# Pressure as a control on the lattice parameter b of W2Mo5 (C2/m)

This search looks for the pressure that brings the lattice parameter b of W2Mo5 (C2/m) to 4.4263 Å within 0.0020 Å. All runs use r2SCAN in VASP. Runs are possible at 0, 2.5, 5 and 7.5 GPa only, so the answer has to be one of these settings.

With the setting at 0 GPa, the first result is 4.4622 Å. It is known that pressure usually shortens the lattice parameters. With the current value too high, this points to 5 GPa, and the result there is 4.4372 Å. Linear estimation from the last two runs gives about 7.2 GPa. At 7.5 GPa, the closest setting available, the result is 4.4254 Å. Here the target of 4.4263 Å is met within the tolerance, after three runs in total.